## Finding a wanted formation energy among crystals that contain lead

One candidate at a time, WC runs in SIESTA look for a crystal among 12 crystals that contain lead with a formation energy of -2.137 eV/atom, within 0.100 eV/atom.

The table lists the volume per atom of each candidate, as known from earlier calculations.

\begin{tabular}{lrr}
\hline
candidate & structure & volume per atom (Å³) \\
\hline
TaGePbBiO6 & F-43m & 15.27 \\
Pb4TeSe2S & Pmm2 & 29.60 \\
Sr2TiPbO6 & Fm-3m & 13.48 \\
SiGePbC & R3m & 20.18 \\
BaTi2PbO6 & P4/mmm & 12.34 \\
Pb3SeS2 & P-3m1 & 27.00 \\
SrPb3 & Cu3Au type & 30.83 \\
TiCrPb2O6 & P4/mmm & 11.73 \\
Pb5Se2S3 & R-3m & 27.27 \\
KPb3 & R-3m & 32.02 \\
BaPbH6 & R-3m & 13.07 \\
BaHf2PbO6 & P4/mmm & 14.13 \\
\hline
\end{tabular}

For crystals that contain lead, earlier results suggest that the formation energy is mostly higher where the volume per atom is larger, so the choice follows the volume per atom.

1. The first candidate, Pb3SeS2, gives -0.667 eV/atom.
2. The result is too high. Next comes TaGePbBiO6, whose volume per atom is smaller (15.27 Å³). It gives -1.499 eV/atom.
3. To come down, the next choice is TiCrPb2O6, whose volume per atom of 11.73 Å³ is smaller. It gives -2.091 eV/atom.

This crystal is the one the search was looking for.